Among 9 crystals that contain titanium, which one has a minimum direct gap of 2.35 eV, within 0.08 eV? We calculate the minimum direct gap one candidate at a time with r2SCAN in VASP 6.6.1.

Each candidate's mean nearest-neighbour distance is already known from earlier calculations, and the table below lists them:

```
candidate      structure  mean nearest-neighbour distance (Å)
BaCaTi2O6          Fm-3m                               2.1293
TiSiO4              P321                               1.6942
BaTiSi3O9          P-6c2                               1.7233
BaTiO3          P6_3/mmc                               2.1543
Hf4Ti2SiGeO16      P-4m2                               1.8007
SrCaHfTiO6         F-43m                               2.1294
SrTiO3            I4/mcm                               2.1035
SrTiO3              R-3c                               2.1003
La2TiGeO7         Cmc2_1                               1.9766
```

Earlier results for crystals that contain titanium show that a larger mean nearest-neighbour distance mostly goes with a smaller minimum direct gap, and we use that to pick the next candidate.

First up is TiSiO4, which gives 4.18 eV. The value lies above the target. A crystal with a larger mean nearest-neighbour distance should help, so SrTiO3 (R-3c) (2.1003 Å) is next, giving 2.33 eV. With that result, close to 2.35 eV, this crystal is the one the search was looking for.